The mean nearest-neighbour distance of GaP (zinc blende) should come to 2.3992 Å, within 0.0003 Å. Runs with revPBE in GPAW search for the share of Ga replaced by Al that gives it. We can run at 0, 25, 50, 75 and 100 % only.

A first run at 25 % yields 2.4035 Å.

Too high. One run gives no direction, so the second is at 75 %, giving 2.3998 Å.

The last step went the right way but not far enough, so the next run goes further, to 100 %: 2.3982 Å.

No setting meets the target 2.3992 Å. The neighbouring settings 75 % and 100 % bracket it without either result falling within tolerance, and 75 % comes closest with 2.3998 Å. Linear interpolation between them puts the target near 84 %.

Below are all runs from this page, in the order they were made.

```
share replaced (%)	mean nearest-neighbour distance (Å)
25	2.4035
75	2.3998
100	2.3982
```